Finding the thickness of a film with (111) faces that gives BaF2 (fluorite) the wanted mean nearest-neighbour distance

The aim is to locate the thickness of a film with (111) faces for which BaF2 (fluorite) has a mean nearest-neighbour distance of 2.653 Å, accurate to 0.002 Å, and UPET 0.3.1 calculations at the PET-MAD-S 1.6 level serve this purpose. Calculations are available only at 7.2, 10.8, 14.4 and 18 Å, so the answer has to be drawn from these settings.

Starting at 7.2 Å, one obtains 2.624 Å. A value that is too low at the very end of the range leaves only the settings on one side to be tried, and the search accordingly moved to 14.4 Å, where the result was 2.652 Å. The result is therefore close enough to the target, and the search concluded after two runs.